# Finding the pressure that gives Rh3Pb2Se2 (R-3m) a target density

The goal is the pressure that brings the density of Rh3Pb2Se2 (R-3m) to 10.781 g/cm³, within 0.040 g/cm³. We calculate with PBEsol in Quantum ESPRESSO. Runs exist only at the following settings: 0, 2, 4 and 8 GPa.

The first run, at 2 GPa, gives 10.985 g/cm³. So far the result is too high. Because pressure raises the density, the next run uses 0 GPa and obtains 10.774 g/cm³. With this result inside the tolerance, the search is complete. By interpolation, the value would be exactly 10.781 g/cm³ at about 0.07 GPa.